## ScZrTaV (Pmm2): volume per atom against biaxial strain in the (001) plane

Target: volume per atom of ScZrTaV (Pmm2) at 18.75 Å³ ± 0.02 Å³. Variable: biaxial strain in the (001) plane. Method PBEsol, program GPAW 26.7.0. Runs are available only at 0, +0.75, +1.5 and +2.25 %.

Initial setting 0 %, result 18.48 Å³. The result is too low, and stretching a crystal usually gives it more volume. That points to +1.5 %, which was run next and gives 18.75 Å³. This is within the tolerance around the target of 18.75 Å³, so the search ends here after two runs.